Using PW91 in FLEUR, we look for a crystal with a density of states at the Fermi level of 0.264 states/eV per atom, within 0.010 states/eV per atom, among 8 crystals that contain niobium. The candidates are calculated one by one. Before these calculations, all structures were relaxed with PBE. Each candidate comes with a known mean atomic mass, shown in this table.

| candidate | mean atomic mass (u) |
|---|---|
| NbMo (Cmmm) | 94 |
| NbN (WC type) | 53 |
| NbW (Cmmm) | 138 |
| NbSi2 (Fddd) | 50 |
| Hf2NbC3 (P-3m1) | 81 |
| TaNb (Cmmm) | 137 |
| NbW2C3 (P-3m1) | 83 |
| Ta2NbC3 (P-3m1) | 82 |

To choose the next candidate, we use a trend seen in earlier results for crystals that contain niobium: those with a higher mean atomic mass mostly have a higher density of states at the Fermi level. The first candidate is NbW, and its density of states at the Fermi level comes out as 0.599 states/eV per atom. We need a lower result, which points to a lower mean atomic mass. NbMo, with 94 u, gives 0.606 states/eV per atom. The result for NbMo moved away from the target, against the rule of thumb. So the mean atomic mass is not all that counts. We continue the search. We need a lower result, which points to a lower mean atomic mass. NbN, with 53 u, gives 0.111 states/eV per atom. The result is below the target. We therefore pick a crystal with a higher mean atomic mass, Hf2NbC3 (81 u), and get 0.270 states/eV per atom. The result is within the tolerance, and this crystal is the one the search was after.